The question was at which pressure the mean nearest-neighbour distance of AgSn2 (P6/mmm) reached 2.9954 Å, within 0.0050 Å. I answered it with calculations using PBE in VASP 6.6.1. The set of settings open to calculation was 0, 2, 4 and 6 GPa, and nothing else.

The starting point was 0 GPa, and the run there gave 3.0626 Å. Since pressure usually brings the atoms closer together and the current value was too high, the next run went to 4 GPa. That run gave 2.9971 Å. That was within the tolerance of the target, so the search stopped there.